Determination of the thickness of a film with (10-10) faces that yields a target mean nearest-neighbour distance in AlN (wurtzite)

The question addressed here is at which thickness of a film with (10-10) faces the mean nearest-neighbour distance of AlN (wurtzite) reaches 1.8289 Å, within 0.0020 Å. It is answered by SevenNet-l3i5+D3(BJ) calculations in SevenNet. Calculations can be carried out only at 5.4, 8.1, 10.8 and 13.5 Å.

Starting at 13.5 Å, the calculation returns 1.8529 Å. The search began at an extreme of the available settings. The value obtained there was too high, which leaves only settings on one side. Of these, 8.1 Å is taken next and gives 1.8296 Å. With this result inside the tolerance, the search ends.